Here the goal is a mean nearest-neighbour distance of 2.544 Å for V (bcc), within 0.001 Å, and the setting to vary is pressure. All runs use PBEsol in GPAW. Settings other than 0, 1.5, 3 and 6 GPa could not be run, so only those values are covered.

The first run, at 1.5 GPa, gives 2.562 Å. Here the physics helps: pressure usually brings the atoms closer together. With the current value too high, the search moves to 6 GPa, giving 2.544 Å. That matches 2.544 Å within tolerance, so the search is done.